### Target distance to the site's neighbours for InSb (wurtzite): search over share of In replaced by Cd

At which share of In replaced by Cd does the distance to the site's neighbours of InSb (wurtzite) come to 2.8063 Å, within 0.0010 Å? Calculations with HSE06 in VASP are used to answer this. Calculations are available only at the following settings: 0, 4.17, 6.25 and 12.5 %.

Run 1 is made at 0 % and gives 2.8335 Å.
The first run used the extreme setting at one end of the available range, and its value was already too high. Only settings on one side of it could therefore bring the value down, and the next run used 6.25 %, which gave 2.8095 Å.
The result approached the target without reaching it. The next run, at 12.5 %, continues in that direction and gives 2.8062 Å.
This lies within the tolerance of the target value, and the search ends here.
Interpolation between the runs gives about 12.31 % as the setting for exactly 2.8063 Å.